Finding a crystal with a specified band gap among crystals of three elements

For 11 crystals of three elements, the aim is to find one with a band gap of 0.8 eV (tolerance 0.1 eV). The band gap was obtained one candidate at a time, using PBE0 in VASP. The crystal structures had been relaxed beforehand with PBE, a different method from the one used here. The known values of mean atomic mass for all candidates are given in the following table.

```
candidate  structure  mean atomic mass (u)
ScInN2          P3m1                    47
Mg2Sn3O8      P6_3mc                    41
In2SbP         P-4m2                    96
Al5GaN6           Cm                    24
Al3SbAs2          Cm                    59
ScIn3N4        P-43m                    56
HfGeO4       P-42_1m                    53
MnCdTe2          R3m                   106
SbAsO4          Pnna                    43
YAlN2           P3m1                    36
GaHF2         P4/mmm                    27
```

Previous results on crystals of three elements were used as a guide. For these, a higher mean atomic mass has mostly been accompanied by a smaller band gap.

Starting with ScInN2, a value of 3.1 eV is found. As the result is above the target, In2SbP was chosen next for its higher mean atomic mass (96 u). This gives 0.8 eV. This crystal is thus the one that was sought, found after two runs.